# Picking out one of the crystals that contain titanium by its volume per atom

The task here is to pick out, from 13 crystals that contain titanium, one with a volume per atom of 12.394 Å³ to within 0.500 Å³. The volume per atom is calculated one crystal after another, using PBEsol in VASP.

Known mean atomic mass for all candidates:

```
candidate   structure  mean atomic mass (u)
TiAl5            C2/m                 30.46
TiMoSi          P-62m                 57.30
Sc3Ti2N3O4       Immm                 28.05
Zr2HfTiSe8      P-42m                 86.71
Ca2TiNbSe6      P-3m1                 69.48
Ti4C3             R3m                 32.50
Ti2CN            Pmmn                 30.44
SrTi2PbO6        Pmm2                 48.65
Ba2Ti3SnO9     P4/mmm                 45.40
TiIrRu2        P4/mmm                110.56
Ti7C3N4          I4mm                 30.51
TiNb2VO8         Pmmm                 34.38
ZrHf2TiN4      I4/mmm                 69.01
```

Guide for the choice: in earlier results for crystals that contain titanium, those with a higher mean atomic mass mostly also have a larger volume per atom.

1. I started with TiIrRu2, which gives a volume per atom of 14.108 Å³.
2. Too high. Going to a lower mean atomic mass, I picked Zr2HfTiSe8 (86.71 u), which gives 22.643 Å³.
3. Against the rule of thumb, Zr2HfTiSe8 moved away from the target. Mean atomic mass is a guide, not the whole story. Since the value lies above the target, we choose Sc3Ti2N3O4 for its lower mean atomic mass, 28.05 u. Its result is 11.090 Å³.
4. The last two results, joined by a straight line, point to a mean atomic mass of about 34.67 u. Among the candidates left, TiNb2VO8 is nearest, with 34.38 u, and gives 10.939 Å³.
5. With TiNb2VO8, the result moved off target despite its mean atomic mass. The search goes on. Since we are below the target, we look for a higher mean atomic mass. For Ba2Ti3SnO9 it is 45.40 u, and the result is 12.395 Å³.

This result fits, so this crystal is the answer and the search ends.